Selecting a crystal by maximum gap near the Fermi level from among point defects in crystals that contain nitrogen

The aim is to find, among 11 point defects in crystals that contain nitrogen, one with a maximum gap near the Fermi level of 3.3 eV within 0.2 eV. Candidates are calculated one by one using HSE06 in VASP 6.6.1. Earlier calculations give the following values of distance to the site's neighbours for the candidates.

```
candidate	crystal structure	defect	mean distance to neighbours (Å)
PtN2	Pa-3	Ir-doped, cell of 24 atoms	2.057
Si2N2O	Cmc2_1	25% Ru	1.911
Si2SnN4	Cc	O-doped, cell of 28 atoms	1.705
Sc2GaIn2N5	R3m	20% C	2.343
Mg2PN3	Cmc2_1	25% As	1.779
GeN2	Pa-3	P-doped, cell of 24 atoms	1.985
SiC2N4	Pn-3m	Ga-doped, cell of 56 atoms	1.680
CuCSN	R3m	I-doped, cell of 32 atoms	2.513
LuYN2	P-3m1	5.56% S	2.613
SiN2	Pa-3	Ge-doped, cell of 24 atoms	1.960
Mg3BN3	P4/mmm	P-doped, cell of 56 atoms	2.365
```

For point defects in crystals that contain nitrogen, earlier calculations indicate that a smaller maximum gap near the Fermi level mostly accompanies a larger distance to the site's neighbours. The candidates are ranked accordingly.

For the first candidate, P-doped GeN2, the result is 2.3 eV.

As the value falls short of the target, a crystal with a smaller distance to the site's neighbours is chosen next. This is Mg2PN3 with 25% As, at 1.779 Å, and the result is 4.8 eV.

A linear estimate from the last two results suggests a distance to the site's neighbours of roughly 1.903 Å. The nearest remaining candidate is Si2N2O with 25% Ru, at 1.911 Å, which yields 2.4 eV.

The search ends here without a match. On the basis of the results so far and the rule guiding the search, the wanted crystal should have a distance to the site's neighbours between 1.779 Å and 1.911 Å, but none of the candidates not yet calculated falls in that range. The closest result was that of Si2N2O with 25% Ru, at 2.4 eV.